We wish to determine the strain along [100] under uniaxial stress that brings the volume per atom of TaCo2Ru (P4/mmm) to 12.492 Å³, to within 0.006 Å³. The calculations are made in UPET 0.3.1 with PET-OMAD-S. Only the settings -1.2, 0, +1.2 and +2.4 % are available for the calculations.

A first calculation is made at 0 %. The result is 12.527 Å³.

The value so far is too high. We know that stretching a crystal usually gives it more volume, so the next setting to try is −1.2 %. It gives 12.490 Å³.

This is within the tolerance of the target, so the search ends here after two runs.

If we interpolate between the results, we find that exactly 12.492 Å³ would be obtained at approximately −1.14 %.